This record asks which of 15 crystals that contain indium has a formation energy of -1.918 eV/atom, to within 0.080 eV/atom. The formation energy is calculated for one candidate at a time with PBEsol in VASP.

The table below gives the known mean atomic mass for every candidate.

<table>
<tr><th>candidate</th><th>structure</th><th>mean atomic mass (u)</th></tr>
<tr><td>InCu2</td><td>P4/nmm</td><td>80.6</td></tr>
<tr><td>ScInO3</td><td>R32</td><td>41.6</td></tr>
<tr><td>ScZn2GaIn2O8</td><td>Pm</td><td>43.1</td></tr>
<tr><td>Al2InNi3</td><td>P-3m1</td><td>57.5</td></tr>
<tr><td>Li2GaInO4</td><td>C2/m</td><td>32.8</td></tr>
<tr><td>Zn2GaIn3Te8</td><td>C2</td><td>111.8</td></tr>
<tr><td>Al2GaIn3N6</td><td>P31m</td><td>46.0</td></tr>
<tr><td>Al2In2As3N</td><td>R3m</td><td>65.3</td></tr>
<tr><td>MnInO3</td><td>R3m</td><td>43.6</td></tr>
<tr><td>In4AgAu2Sn3</td><td>Amm2</td><td>131.7</td></tr>
<tr><td>K2InAgCl6</td><td>Fm-3m</td><td>51.4</td></tr>
<tr><td>Al3InSb4</td><td>I-42m</td><td>85.4</td></tr>
<tr><td>In5Ni3Sn3Sb</td><td>Amm2</td><td>102.3</td></tr>
<tr><td>Al2Ga2InAs5</td><td>I-4m2</td><td>68.3</td></tr>
<tr><td>Ga3In3Sb4As2</td><td>Cm</td><td>99.2</td></tr>
</table>

The choice was guided by earlier results for crystals that contain indium: where the mean atomic mass is higher, the formation energy is mostly higher as well. First candidate: In5Ni3Sn3Sb, -0.109 eV/atom. Too high. Moving to a lower mean atomic mass, the search takes ScInO3, at 41.6 u, which returns -2.622 eV/atom. On a linear estimate the target corresponds to a mean atomic mass of about 58.6 u. Among those left, Al2InNi3 lies closest with 57.5 u. Its result is -0.456 eV/atom. Draw a straight line through the last two results. It reaches the target near a mean atomic mass of 46.8 u. The closest remaining candidate is Al2GaIn3N6 (46.0 u), and it gives -0.525 eV/atom. The value is above the target, so ScZn2GaIn2O8 is chosen for its lower mean atomic mass of 43.1 u. Its result is -1.997 eV/atom. The search ends with this crystal, whose result is within the tolerance.